**Biaxial strain in the (0001) plane required for a target mean nearest-neighbour distance of ZnS (P6_3mc)**

Calculations with PBEsol in VASP 6.6.1 determine the biaxial strain in the (0001) plane at which the mean nearest-neighbour distance of ZnS (P6_3mc) comes to 2.309 Å, within 0.004 Å. Runs can be performed at -4.5, -3, -1.5 and 0 % and at no other setting.

A first run at −3 % yields 2.286 Å. So far the value is too low, and stretching a crystal usually moves its atoms apart. This points to 0 %, which gives 2.320 Å. A linear estimate from the last two runs puts the target near −1.0 %. The closest setting available is −1.5 %, which gives 2.302 Å. No setting meets the tolerance. The target 2.309 Å lies between the results for −1.5 % and 0 %, but neither is close enough. The nearest is −1.5 %, with 2.302 Å. Linear interpolation reaches the target at about −0.9 %.